Which of 9 crystals of space group P3m1 has a minimum direct gap of 2.44 eV, within 0.10 eV? We calculate the minimum direct gap one candidate at a time with HSE06 in VASP 6.6.1. The table lists the mean atomic mass of each candidate, which is already known.

```
candidate  mean atomic mass (u)
Rb2KNb3O9                 42.18
Ga6SbAs4P                 72.56
SrMg2AsP                  48.43
CaMg2AsP                  38.92
MgCd2Te3                 105.32
CdHgSeS                  106.01
ZnHgPbSe3                118.35
ZrZnN2                    46.15
BaMg2AsP                  58.37
```

Among crystals of space group P3m1, a higher mean atomic mass mostly goes with a smaller minimum direct gap, according to earlier results. This guides which candidate we try.

The first candidate is ZrZnN2, and its minimum direct gap comes out as 3.99 eV. Since the value is too high, we try Ga6SbAs4P, which has a higher mean atomic mass (72.56 u). It gives 0.40 eV. From the last two points, a straight line gave about 57.55 u for the mean atomic mass at the target. BaMg2AsP, with 58.37 u, was nearest among those left and gave 2.43 eV. That makes this crystal the one we want, and we stop here.